A target maximum atomic spin moment among crystals of space group Im-3

Sought: a crystal among 11 crystals of space group Im-3 with a maximum atomic spin moment of 6.9 μB, to within 0.2 μB. Calculations use PBE+U in VASP, one candidate after another.

Each candidate's volume per atom is known from earlier calculations and appears in the following table.

```
candidate    volume per atom (Å³)
SrCo3Ir4O12                  11.0
NaCr4Co3O12                  10.0
GdRu4P12                     15.5
BaMn4Cu3O12                  10.6
GdRu4Sb12                    24.3
Mn4CdCo3O12                  10.2
LaFe7O12                     10.9
Mn3CdRu4O12                  10.9
SrMn4Cu3O12                  10.3
CaMn4Cu3O12                  10.1
Mn3CdCo4O12                   9.9
```

Within crystals of space group Im-3, volume per atom and maximum atomic spin moment mostly rise together in earlier results, with a larger volume per atom giving a larger maximum atomic spin moment. This guides which candidate comes next.

The search starts with Mn3CdCo4O12, which gives 3.9 μB. The result is too low. Next is GdRu4P12, whose volume per atom is larger at 15.5 Å³, and it gives 6.9 μB. It is therefore the crystal that was sought, and no further candidates need checking.